Finding the biaxial strain in the (001) plane that gives AlGa2As3 (I-4m2) the wanted density

The density of AlGa2As3 (I-4m2) depends on the biaxial strain in the (001) plane. Target: 4.630 g/cm³, tolerance 0.007 g/cm³. Each run is an r2SCAN calculation in GPAW 26.7.0. We can run at 0, +1, +2 and +3 % and at no other setting.

First run, at 0 %: 4.724 g/cm³. The last result was too high. The next step follows because stretching a crystal usually lowers its density. It is +1 %, which gives 4.674 g/cm³. A linear estimate puts the target near +1.9 %. The run at +2 %, the nearest available, gives 4.626 g/cm³. This is within the tolerance. The search ends after three runs.